## Finding a suitable effective hole mass among crystals that contain aluminium

This search looked for a crystal among 16 crystals that contain aluminium with an effective hole mass of 1.48 mₑ, within 0.10 mₑ. The effective hole mass was computed one candidate at a time, with PBE in SIESTA. Before these calculations, all structures had been relaxed with PBEsol. The following table gives the band gap of the candidates, which had been calculated earlier.

| candidate | band gap (eV) |
|---|---|
| AlGa2P3 (P3m1) | 1.6 |
| LiAlO2 (P4_12_12) | 4.7 |
| ScAl2GaN4 (P4mm) | 0.7 |
| MgAl2O4 (spinel) | 5.3 |
| AlGa7As6P2 (Cm) | 1.0 |
| AlInAs2 (F-43m) | 0.8 |
| Al2Ga3As2P3 (Imm2) | 1.5 |
| LaAlO3 (Imma) | 3.8 |
| Sc2Al2InN5 (R3m) | 0.9 |
| AlGaInP3 (P3m1) | 1.2 |
| LuYAl2O6 (R32) | 5.4 |
| Al6AsP5 (Pm) | 1.4 |
| AlInCdO4 (R3m) | 1.1 |
| Sc3Al5N8 (Cm) | 3.3 |
| Al2Ga4As3P3 (Pm) | 1.4 |
| BaZrAl2O6 (P4/mmm) | 1.7 |

For crystals that contain aluminium, earlier results had shown that a larger band gap mostly went with a larger effective hole mass. The next candidate was chosen with this in mind.

The search began with BaZrAl2O6. Its effective hole mass came out as 0.82 mₑ. This was too low, so a crystal with a larger band gap was chosen next: LaAlO3, whose band gap was 3.8 eV. It gave 1.54 mₑ. This was the crystal that was being looked for, so the search ended.